# TaNb2CN2 (Immm): density against strain along [010] under uniaxial stress

We look for the strain along [010] under uniaxial stress at which TaNb2CN2 (Immm) has a density of 10.429 g/cm³. A deviation of up to 0.005 g/cm³ is accepted. Each run is a PET-OMAD-S calculation with UPET. Only the settings 0, +0.5, +1 and +1.5 % are available for runs.

At +1.5 %, the first calculation gives 10.395 g/cm³.

The search stands at a value that is too low. It is known that stretching a crystal usually lowers its density. Following that, the next setting is +0.5 %. It gives 10.458 g/cm³.

The last two runs suggest, by a straight line, a setting of about +0.96 %. The closest we can use is +1 %. It gives 10.427 g/cm³.

This matches 10.429 g/cm³ within the tolerance. No further runs are needed.